The aim here is to find the biaxial strain in the (001) plane at which the strain normal to the plane of Hf2TiSe3S3 (Cm) reaches 0.7 %, to within 0.1 %. This was done with calculations using r2SCAN+D3(BJ) in VASP 6.6.1. The calculations were limited to the settings -1.5, -0.75, +0.75 and +1.5 %. Any answer therefore refers to one of these values rather than to a point in between.

I started at +1.5 %, which gives −0.7 %. It is known that a crystal that is stretched in a plane usually gets thinner across it. As the result up to this point was too low, this pointed towards +0.75 %, which gave −0.3 %. This is closer but still short of the target, so I moved further in the same direction to −0.75 %, which gives 0.4 %. A straight line through the last two runs reaches the target at about −1.39 %. The nearest available setting is −1.5 %, which gives 0.7 %. This is close enough to 0.7 % to meet the tolerance, and so the search ended.

A summary of each run, in the sequence in which they were made, is given in the table below.

| strain (%) | normal strain (%) |
|---|---|
| 1.5 | −0.7 |
| 0.75 | −0.3 |
| −0.75 | 0.4 |
| −1.5 | 0.7 |